### Lattice parameter b of HfNb3O8 (Immm) as a function of pressure

Target: lattice parameter b of HfNb3O8 (Immm) equal to 6.86 Å (tolerance 0.01 Å). Varied: pressure. Method: SevenNet-l3i5, SevenNet. The permitted settings are 0, 3, 6 and 12 GPa. No other values can be requested.

Run 1: 0 GPa, result 6.90 Å. 6 GPa is chosen next. The value so far is too high, and pressure usually shortens the lattice parameters. The run with 6 GPa gives 6.84 Å.

The last two runs, joined by a straight line, give an estimate of 4.0 GPa. At 3 GPa, the nearest setting available, the result is 6.87 Å. That lies within the tolerance, so no further runs are made.